## Screening crystals with the Heusler structure that contain nickel by electron mean free path at 300 K

Among 8 crystals with the Heusler structure that contain nickel, we look for an electron mean free path at 300 K of 13.3 nm, within 0.7 nm. Calculations with PBEsol in the unnamed code test the candidates one after another.

From earlier calculations, we already have the Fermi velocity for each candidate:

| candidate | mean Fermi velocity (×10⁵ m/s) |
|---|---|
| Al2NiPt | 7.97 |
| Ti2NiMo | 3.46 |
| TiAlNi2 | 3.08 |
| HfAlNi2 | 3.82 |
| Al2NiRu | 4.48 |
| Al2NiAg | 10.54 |
| AlGaNi2 | 7.22 |
| Al2NiCu | 10.22 |

Among crystals with the Heusler structure that contain nickel, a higher Fermi velocity mostly goes with a longer electron mean free path at 300 K. Earlier results show this. We use it to pick the next candidate.

1. For Ti2NiMo, the first candidate, the calculation gives 12.5 nm.
2. This falls short. A higher Fermi velocity should help, so HfAlNi2 is tried. Its Fermi velocity is 3.82 ×10⁵ m/s, its result 3.0 nm.
3. The result for HfAlNi2 moved away from the target. The rule of thumb failed here. Fermi velocity is not all that counts. The search goes on. Since the result falls short of the target, the next candidate is Al2NiPt, with a higher Fermi velocity of 7.97 ×10⁵ m/s. Its result is 13.1 nm.

The result matches 13.3 nm within the tolerance. The search among the crystals stops here.